Which of 12 crystals of space group C2/m has a Young's modulus of 165 GPa, within 9 GPa? The Young's modulus is calculated with SevenNet-0 in SevenNet, one candidate at a time. Here are the volumes per atom of all candidates, taken from earlier calculations.

\begin{tabular}{lr}
\hline
candidate & volume per atom (Å³) \\
\hline
YSc2N3 & 12.66 \\
Ca2LuRuO6 & 12.92 \\
Ba3In2Sb4 & 37.09 \\
Al4SiO8 & 9.80 \\
Fe2Sb2O7 & 14.59 \\
Ti2NiSe2S2 & 17.16 \\
ZnGa4CdO8 & 11.32 \\
CoNiCu4Sn2 & 13.81 \\
W2MoSi6 & 13.68 \\
Pb6Se5O & 28.65 \\
Zr3TiNb2N6 & 11.53 \\
Sc2AlCu3O6 & 12.10 \\
\hline
\end{tabular}

To choose among the candidates, we use what earlier results show for crystals of space group C2/m: a larger volume per atom mostly comes with a lower Young's modulus.

1. First calculated: CoNiCu4Sn2, giving 83 GPa.
2. That is below the target, so the next candidate has a smaller volume per atom: ZnGa4CdO8, at 11.32 Å³. It gives 165 GPa.

Since this lies within the tolerance, the search ends with this crystal.